Calculations with HSE06@PBE in GPAW 26.7.0 are used to find the biaxial strain in the (001) plane at which Hf2SiGeO8 (I-4) has a band gap of 6.468 eV, within 0.008 eV. A prior relaxation with r2SCAN provided the crystal structures for these calculations. The set of permitted settings is limited to 0, +0.5, +1 and +1.5 %.

At +1.5 %, the first run yields 6.404 eV.

With the first run at an end of the range and its value too low, only one direction is left to explore. The workflow continues with +1 %: 6.463 eV. With 6.463 eV at +1 %, the target of 6.468 eV is met after two runs.